Adjusting the thickness of a film with (010) faces to set the work function of TiSi (Pnma)

In this section, the thickness of a film with (010) faces was sought at which the work function of TiSi (Pnma) reached 3.959 eV to within 0.020 eV. The runs were made with PBEsol in GPAW. Only the settings 3.6, 5.4, 7.2 and 9.1 Å were open to calculation.

Starting at 3.6 Å, the calculation gave 4.328 eV. The first run used the extreme setting at one end of the available range, and its value was already too high. Only settings on one side of it could therefore bring the value down, and the next run used 5.4 Å, which gave 4.155 eV. Since the last step had moved toward the target without reaching it, the search went on to 9.1 Å. This gave 3.956 eV. The result was therefore close enough to the target of 3.959 eV, and no further runs were made.